## Setting the strain along [0001] under uniaxial stress to get the target minimum direct gap for Zn2TeSe (P3m1)

The question was what strain along [0001] under uniaxial stress brings the minimum direct gap of Zn2TeSe (P3m1) to 0.311 eV, give or take 0.007 eV. I searched for the answer with PBEsol in Elk 10.4.9. I should mention that the geometries were relaxed beforehand with PBE. Runs are possible only at 0, +1, +2 and +3 %.

I started at +2 % and got 0.266 eV.
That is too low, and from one run I couldn't tell which way to go, so I tried 0 % next. It gave 0.350 eV.
Following a straight line through the last two results, I expected the target near +0.9 %. So I tried +1 %, the nearest setting, and got 0.309 eV.
This is close enough to 0.311 eV, and the search ended with that run.